### Tuning the density of Ga2SbAs (P-4m2) by pressure

For Ga2SbAs (P-4m2), we need the pressure at which its density comes to 5.469 g/cm³ within 0.009 g/cm³. We find it with PBEsol runs in GPAW. Runs can only be done at 0, 0.5, 1 and 2 GPa.

First, at 0 GPa: 5.425 g/cm³.

It is known that pressure raises the density. As the current value is too low, the search moves to 0.5 GPa and obtains 5.473 g/cm³.

The target of 5.469 g/cm³ is thus met within the tolerance after two runs.